The question addressed was at what biaxial strain in the (001) plane the strain normal to the plane of Mg3Zn2CdO6 (Cm) would be 1.25 %, with a tolerance of 0.20 %. It was answered by a series of PBEsol calculations in SIESTA 5.4.2. The calculations were restricted to -2, -1, +1 and +2 %, and no other settings were available.

Starting at +1 %, the calculation gave a value of −1.17 %. The current value was too low, and because a crystal that is stretched in a plane usually gets thinner across it, the search turned to the side this implied. At −2 % the result was 2.22 %. A linear estimate put the target at approximately −1.1 %. The closest setting that could be used was −1 %, where the result was 1.14 %. The value was within the tolerance, so the search concluded after three runs.

The runs were made in the order shown in the table below.

```
strain (%)	normal strain (%)
1	-1.17
-2	2.22
-1	1.14
```